## Search among crystals of space group C2/m for a given mean nearest-neighbour distance

Using PBEsol in VASP 6.6.1, the mean nearest-neighbour distance is calculated for candidates from 11 crystals of space group C2/m in turn until one lies within 0.03 Å of 2.68 Å.

The following table gives the known mean atomic mass of each candidate.

| candidate | mean atomic mass (u) |
|---|---|
| CrMoB8 | 23 |
| Mn3Cd3O8 | 45 |
| HfV3O8 | 38 |
| MgZn4O5 | 37 |
| HfTi2WO8 | 49 |
| ZnAg | 87 |
| NbW2Mo3 | 125 |
| Ni4Pt | 86 |
| Ca2HgC3N6 | 33 |
| Co2NiRuSi8 | 42 |
| InNi2 | 77 |

Among crystals of space group C2/m, a higher mean atomic mass has mostly gone with a larger mean nearest-neighbour distance in earlier results. The choice of candidates follows this trend. HfV3O8 is calculated first and gives 1.92 Å. Below target. Next is ZnAg, chosen for its higher mean atomic mass (87 u), with the result 2.67 Å. ZnAg meets the target with 2.67 Å, after two runs in total.